Which of 10 films that contain iron has a net spin moment per atom of 0.499 μB, within 0.070 μB? The net spin moment per atom is calculated for one candidate at a time, with PBE in VASP 6.6.1.

The density of states near the Fermi level of every candidate is known from earlier calculations. Here they are.

| candidate | crystal structure | film | DOS within 0.2 eV of the Fermi level (states/eV per atom) |
|---|---|---|---|
| Fe3Co2Ni(100) | Cmmm | 3.9 Å | 0.88 |
| AlFeRh2(110) | – | 8 Å, Fe at the surface | 0.67 |
| Fe4Ni(010) | Fmmm | 8.0 Å | 0.99 |
| FePd(110) | P4/mmm | 7.7 Å | 0.98 |
| FeCoB(010) | Pbcm | 7.5 Å | 0.95 |
| FeRh(110) | CsCl type | 4.3 Å | 0.81 |
| FeNi2(110) | I4/mmm | 8.9 Å | 0.95 |
| FeSb2(001) | Pnnm | 6.6 Å | 0.82 |
| FeNiB2(010) | Amm2 | 4.4 Å | 0.76 |
| Fe2Co5(100) | – | 8 Å, Fe at the surface | 1.21 |

Among films that contain iron, earlier results link density of states near the Fermi level and net spin moment per atom. A higher density of states near the Fermi level mostly means a larger net spin moment per atom. We pick candidates on that basis.

The calculation for FeNi2(110) comes first. It gives a net spin moment per atom of 1.351 μB. The result is above the target. We pick a crystal with a lower density of states near the Fermi level. This is FeNiB2(010), at 0.76 states/eV per atom. It gives 0.433 μB. This crystal matches the target. The search ends.